Using PBE+D3 in CP2K, I searched for the strain along [100] under uniaxial stress at which BaCu2S2 (I4/mmm) has a volume per atom of 19.159 Å³, to within 0.020 Å³. The available runs cover -2, -1, 0, +1 and +2 % and nothing in between.

Starting at 0 %, I obtain 19.043 Å³. At this point the value was too low, and it is known that stretching a crystal usually gives it more volume. Following that, I tried +1 %, which gave 19.146 Å³. This result meets the target within the tolerance, and two runs were enough.